Finding the share of Ga replaced by Al that gives Ga4AsP3 (Amm2) a chosen lattice parameter c

This section looks for the share of Ga replaced by Al at which Ga4AsP3 (Amm2) has a lattice parameter c of 11.007 Å. A deviation of 0.003 Å is allowed. The calculations use PBEsol in VASP. We were limited to runs at 0, 25, 50, 75 and 100 %.

The first run, at 100 %, gives 11.042 Å. A value above the target at the end of the range leaves only one direction open. The run with 50 % comes next and gives 11.008 Å. This is within the tolerance. The search is complete.